We want to find the biaxial strain in the (0001) plane at which NbSbBr (P3m1) has a density of 6.97 g/cm³, with a tolerance of 0.01 g/cm³. To do this, we run PBE+D3(BJ) calculations in VASP at several settings. Keep in mind that the search is limited to the settings -1, -0.5, 0, +0.5 and +1 %, because runs can only be carried out at these.

We begin at 0 % and obtain 7.07 g/cm³.

The result so far is too high. Since stretching a crystal usually lowers its density, the next setting should lie on the side that corrects this, so we ran +0.5 %, which gave 7.03 g/cm³.

Drawing a straight line through the last two results, we expect the target near +1.25 %. We take the closest setting we can, +1 %, and get 6.98 g/cm³.

That is close enough to the target of 6.97 g/cm³, and no further runs were needed. In total the search took three runs.